Objective: find the biaxial strain in its plane at which the band gap of Sb2Te2Se (single layer) reaches 0.46 eV within 0.02 eV. Each run is an LDA calculation in Quantum ESPRESSO 7.5. Structural relaxation was performed separately, with PBEsol. Runs are available only at the following settings: 0, +1.2, +2.4 and +3.6 %.

At 0 %, the calculated value is 0.78 eV. The initial run, at the outermost available setting, gave a value that is too high. One side of the range is left. +1.2 % is tried next and yields 0.67 eV. A straight line through the two most recent results crosses the target at approximately +3.5 %. Calculated at +3.6 %: 0.46 eV. The result agrees with the target of 0.46 eV within the tolerance. The search is complete after three runs.

Each run described above appears below, ordered by time of execution.

```
strain (%)  band gap (eV)
0                    0.78
1.2                  0.67
3.6                  0.46
```